The density of SrPb3 (Cu3Au type) as a function of biaxial strain in the (111) plane: locating a target value

The question is at which biaxial strain in the (111) plane the density of SrPb3 (Cu3Au type) reaches 9.65 g/cm³, within 0.02 g/cm³. We answer it with PBEsol calculations in GPAW 26.7.0. The runs can only be carried out at the following settings: 0, +1, +2 and +3 %.

Run 1 is made at 0 %. Result: 9.79 g/cm³. Known from physics: stretching a crystal usually lowers its density. With the current value too high, the search moves to +2 % and obtains 9.53 g/cm³. A straight line through the last two runs reaches the target at about +1.1 %. The nearest available setting is +1 %, which gives 9.65 g/cm³. That is close enough to the target, and no further run is needed.